Among 10 crystals that contain niobium, the search looks for a formation energy of −2.773 eV/atom, within 0.090 eV/atom. Each candidate is calculated in turn with PBE in VASP 6.6.1. Known mean nearest-neighbour distance of the candidates, from earlier calculations, is listed below.

```
candidate,mean nearest-neighbour distance (Å)
Ta3Nb3C5N (C2),2.14
Nb2C (CdI2 type),2.20
Ti2NbVO8 (C2/m),1.98
NbWSi4 (C2/m),2.65
K3NbAg6P2S12 (I222),2.39
K2TaNbO6 (P4mm),2.12
Ti7Nb (Im-3m),2.82
NbInSn2O6 (Amm2),2.01
NbVWSi6 (I4mm),2.59
TaNb2P3 (I4/mmm),2.50
```

Earlier results for crystals that contain niobium show that those with a larger mean nearest-neighbour distance mostly have a higher formation energy. This guides the choice here.

The first candidate is Ta3Nb3C5N. Its formation energy comes out at −0.332 eV/atom. Too high. Next comes Ti2NbVO8, with a smaller mean nearest-neighbour distance of 1.98 Å, giving −2.777 eV/atom. That matches the target of −2.773 eV/atom, so this is the crystal sought. The search ends after two runs.